Calculations with PBEsol in VASP are used to find the biaxial strain in the (001) plane at which the mean nearest-neighbour distance of Sc2Te3 (C2/c) comes to 2.9200 Å, within 0.0010 Å. The runs are limited to 0, +1, +2 and +3 %, and no other settings can be calculated.

A first run was made at 0 %, giving 2.9005 Å. The value obtained so far is too low. Since stretching a crystal usually moves its atoms apart, the next run is made with +1 %, which gives 2.9065 Å.

A straight line through the last two runs reaches the target at about +3.3 %. The nearest available setting, +3 %, was run next and gave 2.9204 Å. The value is accepted, since it falls within the tolerance of the target. The search ends after three runs.